**A target Debye temperature among crystals that contain silicon**

The search asks which of 13 crystals that contain silicon has a Debye temperature of 923 K, within 20 K. The Debye temperature is calculated with PET-MAD-S 1.6 in UPET, one candidate at a time. Earlier calculations give the volume per atom of each candidate, and these values are listed in the following table.

| candidate | volume per atom (Å³) |
|---|---|
| CaSiF6 (Fm-3m) | 15.26 |
| Si5SnN8 (Pm) | 11.30 |
| TiSi4C5 (Imm2) | 10.86 |
| SiGe4SnN8 (I-4) | 11.58 |
| Si4Ge4Sn3Pb (P1) | 25.84 |
| W3Mo2Si10 (Fmmm) | 13.31 |
| BaLaAuSi3 (Amm2) | 24.12 |
| TiVSi2 (R-3m) | 15.22 |
| PtIrSi2 (P2_1/m) | 14.74 |
| WMoSiC (Pmm2) | 12.92 |
| Hf5SiN8 (R-3m) | 12.31 |
| Hf3TaSiGe (Aem2) | 18.09 |
| HfSiGe (Fdd2) | 16.85 |

Among crystals that contain silicon, earlier results indicate that a larger volume per atom mostly goes with a lower Debye temperature, so the search was steered by the volume per atom of each candidate.

A first calculation, for Si4Ge4Sn3Pb, returns 274 K. That result is too low, so the next candidate is a crystal with a smaller volume per atom: TiSi4C5, whose volume per atom is 10.86 Å³. It gives 926 K. This crystal is the one that was looked for, and the search stopped here.